Pressure needed for a target density of Ni3S4 (Fd-3m)

Task: set the pressure so that the density of Ni3S4 (Fd-3m) is 5.14 g/cm³, within 0.02 g/cm³. Method: PBEsol. Program: VASP. Runs are possible only at 0, 4, 8 and 12 GPa.

At 12 GPa, the first run gives 5.40 g/cm³. Result so far: too high. From physics, pressure raises the density. The search therefore continues with 8 GPa, which gives 5.28 g/cm³. From the last two runs, a straight line puts the target at about 3.3 GPa. At 4 GPa, the closest setting, the run gives 5.15 g/cm³. The result is close enough to the target. No further run is needed.